Among 8 crystals that contain sulfur, which one reaches an effective electron mass of 0.454 mₑ, to within 0.010 mₑ? Candidates are calculated one by one with r2SCAN+D3(BJ) in GPAW. The structures used here come from earlier relaxations with PBE.

Earlier calculations provide the minimum direct gap for all candidates, listed here.

```
candidate         minimum direct gap (eV)
BaMgS2 (R-3m)                        3.10
MgZn2TeS2 (Imm2)                     1.74
Zn2CdTeS2 (Imm2)                     1.06
CaZn2TeS2 (Imm2)                     1.26
Zn2CdHgS4 (P3m1)                     1.10
Al2CS (R3m)                          2.21
Zn2BeTeS2 (Imm2)                     1.84
CsCu3S2 (P-3m1)                      2.07
```

For crystals that contain sulfur, those whose minimum direct gap is larger have mostly had an effective electron mass that is larger as well, according to earlier results. That guides which candidate comes next. The first candidate is CaZn2TeS2, and its effective electron mass comes out as 0.229 mₑ. Below target. The next choice is Al2CS, with a larger minimum direct gap of 2.21 eV, giving 0.333 mₑ. The result is below the target. I turn to a crystal with a larger minimum direct gap, BaMgS2 (3.10 eV), which gives 0.453 mₑ. With this, the crystal that meets the target of 0.454 mₑ is found, and the search ends.